Among 13 crystals of three elements, we want one with a band gap of 8.12 eV, accepting a deviation of up to 0.30 eV. The candidates are run one by one with mBJ in VASP. Before these calculations, the structures had already been relaxed with PBEsol.

Below is the mean atomic mass of each candidate, which is available before any of the new calculations.

| candidate | structure | mean atomic mass (u) |
|---|---|---|
| GeSn3O8 | R-3 | 46.4 |
| GaPO4 | C222_1 | 27.4 |
| CsKF2 | P4/mmm | 52.5 |
| ScAlN2 | P3m1 | 25.0 |
| Y2Si2O7 | C2/m | 31.5 |
| ScNbSi2 | Pmn2_1 | 48.5 |
| AlIn3N4 | P3m1 | 53.4 |
| RbScS2 | R-3m | 48.6 |
| Ga2InN3 | I-4m2 | 49.4 |
| Al5As3P2 | R3m | 42.2 |
| HgCdTe2 | R3m | 142.1 |
| CdZnS2 | P-4m2 | 60.5 |
| MgSO4 | Cmcm | 20.1 |

Within crystals of three elements, earlier results link a higher mean atomic mass to a smaller band gap in most cases. This relation shapes the choice of candidates.

We started with ScNbSi2, which gives 0.00 eV. Since the value is too low, we picked MgSO4, which has a lower mean atomic mass of 20.1 u. The result is 8.36 eV. MgSO4 gives 8.36 eV, which meets the target, so the search is complete after two runs.